In this example we search 12 crystals of space group P3m1 for a density of states near the Fermi level of 0.285 states/eV per atom, allowing 0.020 states/eV per atom, and we calculate the density of states near the Fermi level of one candidate at a time with LDA in SIESTA. The geometries entering these calculations come from a prior relaxation with r2SCAN+D3(BJ).

The mean atomic mass of each candidate is known beforehand and is listed below.

```
candidate   mean atomic mass (u)
GaB2PN2                    25.06
TaPt2Se4S2                105.68
AlB3AsN3                   22.04
Ti3TeSe5                   74.01
V2WSe4S2                   73.97
ZrHfTeSe3                 105.70
VPt2Te3Se3                117.87
Ta2SnSe4S2                 95.62
NbMo2Se3S3                 68.66
In2B2PN3                   40.53
Ta2WSe4S2                 102.86
AlB2PN2                    17.93
```

Our choice is guided by earlier results for crystals of space group P3m1, in which a higher mean atomic mass mostly went along with a higher density of states near the Fermi level.

1. The first candidate is GaB2PN2, and the calculation gives a density of states near the Fermi level of 0.131 states/eV per atom.
2. Since the value is too low, the search turns to a higher mean atomic mass, choosing NbMo2Se3S3 (68.66 u). It gives 0.293 states/eV per atom.

That falls within the tolerance, so the search ends here with this crystal after two runs.